Target: a density of 10.745 g/cm³ for WO2 (rutile), within 0.020 g/cm³. Setting: biaxial strain in the (001) plane. Method: PET-MAD-S 1.6 in UPET. The available settings are limited to -0.8, 0, +0.8 and +1.6 %.

The search opens with a run at 0 %. The result is 10.866 g/cm³.

So far the result is too high, and stretching a crystal usually lowers its density. That points to +1.6 %, and the run there gives 10.598 g/cm³.

A linear estimate from the last two runs points to about +0.72 %. The closest setting we can use is +0.8 %, and it gives 10.734 g/cm³.

This result is within tolerance, and the search is done.